Task: find the pressure that gives LaTiNO2 (Pmma) a band gap of 0.751 eV, within 0.006 eV. The answer comes from PBE calculations done in VASP 6.6.1. Only 0, 5, 10 and 15 GPa are possible as settings for the runs.

A first run at 10 GPa gives 0.762 eV. The value is too high. With only one run the direction is unknown, so the next run is at 5 GPa. It gives 0.798 eV. The direction was wrong. Going to the other side, at 15 GPa, the calculation gives 0.734 eV. The target of 0.751 eV falls between two neighbouring settings, 10 GPa and 15 GPa. Neither result is close enough. The closer of the two is 10 GPa, which gives 0.762 eV. Drawing a straight line between the results, the target corresponds to about 12.0 GPa.